For TeO2 (P4_12_12), the aim was to find the strain along [001] under uniaxial stress at which the volume per atom came to 15.12 Å³, to within 0.02 Å³. This was done by calculations with r2SCAN, using VASP. No settings other than -2, -1, 0, +1 and +2 % could be used for the runs.

The first run, at 0 %, gave 14.93 Å³. The value obtained so far was too low. Since stretching a crystal usually gives it more volume, the next run used +1 %, which gave 15.03 Å³. A straight line through the two most recent runs met the target at roughly +1.9 %. Since +2 % was the nearest available setting, it was taken next. It gave 15.13 Å³. It fell within the tolerance, so the search stopped at this point.